Calculations with PBE in CP2K 2026.2 are used to find out which biaxial strain in the (10-10) plane brings the volume per atom of SiC (wurtzite) to 11.320 Å³, to within 0.040 Å³. Only a fixed set of settings is available for the runs, namely 0, +1.5, +3 and +4.5 %.

Starting at 0 %, the calculated value is 10.460 Å³.

Because stretching a crystal usually gives it more volume, and the value at this point is too low, it makes sense to move to +1.5 %. This run gave 10.732 Å³.

Drawing a straight line through the last two results puts the target at about +4.7 %. The closest available setting is +4.5 %, and there the value is 11.296 Å³.

This is within the tolerance of the target, so the search ends here.